For AlIn2N3 (P3m1), we vary the strain along [0001] under uniaxial stress until the volume per atom matches 13.875 Å³ within 0.005 Å³. All runs use PET-MAD-S 1.6 in UPET 0.3.1. The available settings are limited to 0, +0.5, +1 and +1.5 %.

The search begins at +1 %, which gives 13.840 Å³. We know that stretching a crystal usually gives it more volume. As the present value is too low, the search continues with +1.5 % and obtains 13.875 Å³. The search therefore ends after two runs, since the result falls within the tolerance.